Goal: find the share of Co replaced by Ir at which the mean nearest-neighbour distance of GaCo (CsCl type) is 2.5919 Å, give or take 0.0080 Å. The calculations are done with PBEsol in VASP. The available settings are 0, 25, 50, 75 and 100 %, and no others can be run.

The first result, at 25 %, is 2.5109 Å. That falls short of the target. To see which way to go we need a second run, at 0 %, and it gives 2.4592 Å. A linear estimate based on the last two runs lands at about 64 %. The run at the nearest setting, 75 %, gives 2.5880 Å. The target of 2.5919 Å is met within the tolerance, and the search ends here.